The aim was to find which of 13 crystals that contain zinc has a minimum direct gap of 1.17 eV, within 0.07 eV. Candidates were calculated one after another using revPBE in ABINIT. Before these calculations, the structures were relaxed with PBE, which is a different method.

For all candidates, the mean atomic mass is known in advance, as listed below.

\begin{tabular}{lrr}
\hline
candidate & structure & mean atomic mass (u) \\
\hline
MgZnSeS & R3m & 50.2 \\
ZnCdSeS & R3m & 72.2 \\
ZnPb4Te3S2 & Cm & 134.1 \\
Zn2Cd3TeSe4 & Cm & 91.1 \\
MgZnO2 & R-3m & 30.4 \\
Zn3Cd3Se2S4 & P3m1 & 68.3 \\
MgZn3O4 & Pmm2 & 35.6 \\
Mg3Zn2CdSe6 & P3m1 & 65.8 \\
Mg3Zn2O5 & R-3m & 28.4 \\
MgZnO2 & P3m1 & 30.4 \\
ZnHgSeS & R3m & 94.3 \\
MgZnO2 & Cmmm & 30.4 \\
MgZn2O3 & Cm & 33.8 \\
\hline
\end{tabular}

For crystals that contain zinc, earlier results indicate that the minimum direct gap is mostly smaller where the mean atomic mass is higher. The choice of candidates follows this trend.

We started with MgZnO2 (Cmmm), which gave 2.20 eV.

The last result exceeded the target. We therefore moved to a higher mean atomic mass and calculated ZnCdSeS (72.2 u), obtaining 1.15 eV.

It is therefore the crystal that was looked for. The search required two runs.